To find the biaxial strain in the (001) plane that brings the density of TiNbCu3 (I4mm) to 8.01 g/cm³ (within 0.01 g/cm³), a series of PBEsol calculations was run in VASP. Only the following settings can be checked: 0, +0.5, +1 and +1.5 %.

At 0 %, the starting point, the result is 8.06 g/cm³. Current result: too high. It is known that stretching a crystal usually lowers its density. That points to +1 %, which gives 8.01 g/cm³. That is within tolerance of the target, so the search stops here.